Finding a crystal of a chosen ionisation energy among films that contain indium

Sought: which of 9 films that contain indium has an ionisation energy of 5.6 eV, within 0.1 eV. The ionisation energy is calculated with HSE06@PBE in GPAW 26.7.0, one candidate at a time. The crystal structures had been relaxed with a different method, PBEsol, before these calculations.

Known band gap of the candidates, from previous calculations:

```
candidate,crystal structure,film,band gap (eV)
Hf2In2O7(010),C2/m,13.5 Å,4.27
AlGaInN3(010),Cm,14.7 Å,2.37
Li2In2SeS3(11-20),–,"8 Å, Se at the surface",3.33
GaInP2(110),I-42d,4.0 Å,2.50
Al2GaInO6(10-10),P-3m1,11.0 Å,3.28
AlGaInAs3(010),Cm,4.1 Å,2.30
In2O3(0001),R-3c,14.5 Å,2.68
AlGa2InS6(010),Cm,5.5 Å,2.73
Al3In2AsP4(100),Imm2,4.0 Å,2.74
```

The choice was guided by earlier results for films that contain indium: where the band gap is larger, the ionisation energy is mostly higher as well.

First candidate: Hf2In2O7(010). Result: 8.3 eV. Since the last value exceeds the target, a candidate with a smaller band gap is chosen. AlGaInAs3(010) (2.30 eV) gives 5.7 eV. With this, a crystal matching the target of 5.6 eV is identified. The search ends here.